Which of 13 crystals that contain sodium has a formation energy of -2.6133 eV/atom, within 0.0900 eV/atom? The formation energy is calculated for one candidate at a time with PBE in Quantum ESPRESSO 7.5.

The following table gives the volume per atom of the candidates, taken from earlier calculations.

```
candidate   structure  volume per atom (Å³)
NaLaPb2O6       I-42m                 14.96
Na2LiFeF6       P-3m1                 13.37
NaAlSi2O6        C2/c                 10.45
Na3CuO2          R-3c                 15.23
Na3LiCl4        Pm-3m                 21.85
NaVS2             R3m                 18.40
NaTlCl2          R-3m                 28.58
KNa3Te2         P-4m2                 36.27
BaNa4S2I2      P4/mmm                 35.16
Na2TaNbO6        P4/m                 12.25
Na4PdPtAs4       C2/m                 23.30
Na4Tl3Ag        P-4m2                 26.35
NaTaO3            R-3                 13.36
```

Among crystals that contain sodium, a larger volume per atom mostly goes with a higher formation energy, as earlier results show. We use this to choose among the candidates. The first calculation is for Na2LiFeF6 and gives -2.4931 eV/atom. The result is above the target. The next choice is a crystal with a smaller volume per atom: NaTaO3, at 13.36 Å³. It gives -2.6381 eV/atom. This matches the target of -2.6133 eV/atom within the tolerance, so this crystal is the one we are looking for.